Our target is a strain normal to the plane of -2.081 % for CrRe2 (P-3m1), with a tolerance of 0.200 %. The quantity to vary is the biaxial strain in the (10-10) plane. Calculations are done with PBE in GPAW. The allowed settings are -2.4, -1.2, +1.2 and +2.4 %, and no others.

Step 1: run at -2.4 %. The value is 2.291 %. The value so far is too high. We know that a crystal that is stretched in a plane usually gets thinner across it. This tells us which side to search. The next setting is +1.2 %, and it gives -1.070 %. A straight line through the last two runs reaches the target at about +2.3 %. The nearest available setting is +2.4 %. It gives -2.168 %. That is close enough to -2.081 %. No further run is needed.